Finding the right biaxial strain in the (100) plane for the mean nearest-neighbour distance of Y2ScInN4 (C2/m)

The aim was a mean nearest-neighbour distance of 2.310 Å for Y2ScInN4 (C2/m), within 0.002 Å, by adjusting the biaxial strain in the (100) plane. All runs were LDA calculations in CP2K. Bear in mind that the only settings available for runs are -1, 0, +1 and +2 %.

The first run, at 0 %, gave 2.299 Å. Because stretching a crystal usually moves its atoms apart, a value that is too low tells you which side of the range to search. I therefore went to +1 % and got 2.310 Å. That falls within the tolerance, so no further runs were needed.